# Determination of the biaxial strain in the (001) plane at which BaSrRu2O6 (I-42m) attains a specified strain normal to the plane

This entry determines, by calculations with PBE in the unnamed plane-wave code, the biaxial strain in the (001) plane that brings the strain normal to the plane of BaSrRu2O6 (I-42m) to 0.94 % within 0.20 %. The settings open to calculation are restricted to -2, -1, +1 and +2 %.

At -2 %, the starting point, the result is 1.82 %. Given that a crystal that is stretched in a plane usually gets thinner across it, a value that is too high points towards +1 %. The run at that setting gives -0.78 %. Linear estimation from the last two runs suggests -1.0 %. Taking the nearest available setting, -1 %, one obtains 0.88 %. The result meets the target within the tolerance, and the search stops here, after three runs.